### Locating a wanted volume per atom among crystals of space group P3m1 that contain chlorine

Calculations with r2SCAN in GPAW are used to search 9 crystals of space group P3m1 that contain chlorine for one whose volume per atom comes to 21.454 Å³, allowing a deviation of 0.500 Å³, with one candidate calculated at a time.

The mean atomic mass of each candidate is already known and is listed in the table below.

```
candidate	mean atomic mass (u)
Ag2BrCl	82.77
Li2BrCl	32.31
Zn2PCl	49.30
Au2BrCl	127.32
Sr2IBr2Cl	82.90
Cd2PCl	72.81
CaCdH2Cl2O2	32.18
Hg2PCl	116.90
Cu2AsCl	59.37
```

Among crystals of space group P3m1 that contain chlorine, a higher mean atomic mass has mostly gone together with a larger volume per atom in earlier results, which provides a guide for the search. The search opens with Ag2BrCl, for which the volume per atom comes to 28.711 Å³. With the value too high, the next choice is Cu2AsCl, which has a lower mean atomic mass of 59.37 u and gives 17.213 Å³. From a straight line through the last two results, the target should correspond to a mean atomic mass of roughly 68.00 u, and the nearest remaining candidate, Cd2PCl with 72.81 u, gives 27.906 Å³. Across the three runs carried out, no crystal met the requirement. The guiding rule and the values already obtained indicate that the desired mean atomic mass should lie between 59.37 u and 72.81 u, and because none of the untried candidates falls inside these bounds, the search was brought to an end. The nearest value was found for Cu2AsCl, namely 17.213 Å³.